Using MACE-MPA-0 in MACE, we calculate the transverse speed of sound of 11 crystals of four elements one by one until one reaches 2.886 km/s, within 0.060 km/s. The table below lists the mean nearest-neighbour distance of each candidate, taken from earlier calculations.

| candidate | structure | mean nearest-neighbour distance (Å) |
|---|---|---|
| In4CdAs4Se | R3m | 2.668 |
| Zn2InPN4 | I-4 | 1.836 |
| Ti2Mo2CN | Pm | 2.088 |
| SrCaFe4As4 | Cmmm | 2.484 |
| La2Te2BrCl | Pmc2_1 | 3.139 |
| SrCaRu2O6 | P4/mmm | 2.133 |
| ZrHf4Ti3O4 | Cm | 2.207 |
| Na3PH6O7 | R3 | 1.408 |
| AlGa7C2O8 | P1 | 1.879 |
| MnNiPdPt | P2/m | 2.678 |
| Ni3RuSi2Ge2 | Pm | 2.357 |

Within crystals of four elements, the transverse speed of sound has mostly been lower where the mean nearest-neighbour distance is larger, according to earlier results. This rule, limited to crystals of four elements, steers the choice of candidates.

The first calculation, for SrCaFe4As4, gives a transverse speed of sound of 2.474 km/s. That is too low, so the next candidate has a smaller mean nearest-neighbour distance: SrCaRu2O6, with 2.133 Å. It gives 2.913 km/s. This crystal is the one that was looked for, so the search ends here.